## The density of InAgTeSe (I2_12_12_1) as a function of biaxial strain in the (001) plane, with a search for a target value

Here I determine, with PBE calculations in VASP 6.6.1, the biaxial strain in the (001) plane at which InAgTeSe (I2_12_12_1) has a density of 5.61 g/cm³ within 0.01 g/cm³. My calculations cover -2.4, -1.6, -0.8 and 0 % and nothing else.

At −1.6 %, the first result is 5.64 g/cm³.

Because stretching a crystal usually lowers its density and the current value is too high, the next setting to try is 0 %. It gives 5.58 g/cm³.

A straight line through the last two runs reaches the target at about −0.80 %. The nearest available setting is −0.8 %, which gives 5.61 g/cm³.

This falls within the tolerance, so I ended the search.

All runs mentioned so far are summarized below, in the order they were done.

```
strain (%)  density (g/cm³)
−1.6                   5.64
0                      5.58
−0.8                   5.61
```